### Crystals of space group Cm and their minimum direct gaps: finding the one we needed

The search ran over 9 crystals of space group Cm, looking for a minimum direct gap of 1.8 eV within 0.1 eV. Candidates were calculated one after another with r2SCAN in VASP. Here is the mean nearest-neighbour distance for each candidate, as known from earlier calculations.

```
candidate,mean nearest-neighbour distance (Å)
Si7Sn9,2.5763
Mg2In2CdSiO8,1.9270
Ga6SbAs3P2,2.4190
CaVAsO6,1.7647
Zr2HfSiO8,1.9158
Hf2Ti2SeS7,2.4338
CaZn3O4,1.9987
ZnCd3Te2Se2,2.6150
Zn5Te3Se2,2.5317
```

Earlier results for crystals of space group Cm showed that those with a larger mean nearest-neighbour distance mostly had a smaller minimum direct gap. We used that to guide the choice.

1. We picked Zn5Te3Se2 to start with, and it came out at 1.6 eV.
2. The value was too low. Next came Hf2Ti2SeS7, a crystal with a smaller mean nearest-neighbour distance (2.4338 Å), and it gave 0.3 eV.
3. Against the rule, Hf2Ti2SeS7 ended up further from the target, a reminder that mean nearest-neighbour distance was not everything. We carried on. With the result below the target, we chose CaZn3O4, which had a smaller mean nearest-neighbour distance at 1.9987 Å, and got 1.8 eV.

CaZn3O4 came out at 1.8 eV, which met the target of 1.8 eV. It had taken three runs.